At what strain along [100] under uniaxial stress is the transverse strain of BaCu2S2 (I4/mmm) equal to 0.25 %, within 0.05 %? PBEsol calculations in VASP give the answer. Runs are possible only at the following settings: -2, -1, +1 and +2 %.

First run: -2 %, result 0.48 %. The current value is too high. It is known that a crystal that is stretched in one direction usually shrinks across it. This points to -1 %, and the run there gives 0.24 %. The result lies within the tolerance, so no further run is needed. Between the runs, the target of 0.25 % lies at about -1.04 %.